To locate the pressure that brings the density of BN (P6_3/mmc) to 2.47 g/cm³ (tolerance 0.01 g/cm³), we carried out a series of r2SCAN+rVV10 calculations with VASP 6.6.1. Calculations are available only at the following settings: 0, 1, 2 and 3 GPa.

An initial calculation at 0 GPa yields 2.33 g/cm³. It is known that pressure raises the density. As the value so far was too low, the search moved to 1 GPa, where the result was 2.38 g/cm³. From a linear estimate based on the last two runs, the target should be reached near 2.8 GPa. The run at 3 GPa, the nearest available setting, gives 2.47 g/cm³. The tolerance is thus satisfied, and the search terminates after three runs.